### Biaxial strain in the (0001) plane as a means of setting the volume per atom of MnCoSn2O6 (R3)

At which biaxial strain in the (0001) plane does the volume per atom of MnCoSn2O6 (R3) reach 11.721 Å³, within 0.040 Å³? This was determined by rigid-ion Morse calculations in LAMMPS. The available settings are limited to -3, -1.5, 0, +1.5 and +3 %.

The first run, at +3 %, gives 11.934 Å³.

So far the value is too high. It is known that stretching a crystal usually gives it more volume. The search therefore continues with 0 %, and the result is 11.525 Å³.

Fitting a straight line to the two most recent points suggests about +1.4 %. The closest setting that can be used is +1.5 %, where the result is 11.728 Å³.

The result is within the tolerance, so no further runs are needed. The search required three runs in total.

For reference, the runs are summarised below in the order of their execution.

```
strain (%)  volume per atom (Å³)
3                         11.934
0                         11.525
1.5                       11.728
```